Target: a volume per atom of 29.38 Å³ for AlInSbAs (Pmm2), within 0.05 Å³. Calculations with PBE in VASP 6.6.1 search over biaxial strain in the (100) plane. The search is limited to runs at -0.75, 0, +0.75 and +1.5 %.

At 0 %, the result is 29.65 Å³.

It is known that stretching a crystal usually gives it more volume. With the current value too high, the next setting is -0.75 %, giving 29.36 Å³. The result lies within tolerance, and the search is complete after two runs.